We calculate the elastic constant C33 of 9 crystals that contain boron one by one with GFN1-xTB in tblite until one reaches 574.5 GPa within 20.0 GPa.

The table below collects the volume per atom of every candidate from earlier calculations.

| candidate | volume per atom (Å³) |
|---|---|
| ScIn6BN8 (P-42m) | 13.97 |
| AlB5P6 (P-6m2) | 17.72 |
| BAs (wurtzite) | 13.07 |
| B3P2N (P3m1) | 10.00 |
| AlB5As2P4 (P3m1) | 13.89 |
| B4SbAs2P (P-42m) | 13.60 |
| BN (R3m) | 9.25 |
| InB3P4 (R3m) | 15.43 |
| B2PN (R3m) | 8.97 |

The choice follows a trend from earlier results for crystals that contain boron: where the volume per atom is larger, the elastic constant C33 is mostly lower.

1. The first candidate is BAs, and its elastic constant C33 comes out as 406.5 GPa.
2. The result is too low. A smaller volume per atom points to B3P2N, with 10.00 Å³, and the calculation gives 542.1 GPa.
3. A straight line through the last two results puts the target at a volume per atom of about 9.27 Å³. Of the remaining candidates, BN comes closest, with 9.25 Å³, and gives 10.4 GPa.
4. The rule of thumb fails for BN, whose result moves away from the target. Other factors besides the volume per atom play a part. Since the result is too low, the next candidate has a smaller volume per atom. We choose B2PN (8.97 Å³) and obtain 579.8 GPa.

This crystal is the one the search looks for, so it ends here.